This search concerns TlBiS2 (R-3m). We want its density to come to 7.6 g/cm³, within 0.1 g/cm³, by choosing the pressure. Each setting is calculated with PBEsol in VASP 6.6.1. Only a fixed set of settings is available. These are 0, 2, 4 and 6 GPa.

We begin with 4 GPa. This gives 8.1 g/cm³. The result so far is too high. We know that pressure raises the density. So the next run uses 0 GPa. It gives 7.6 g/cm³. This value is close enough to the target. No further runs are needed.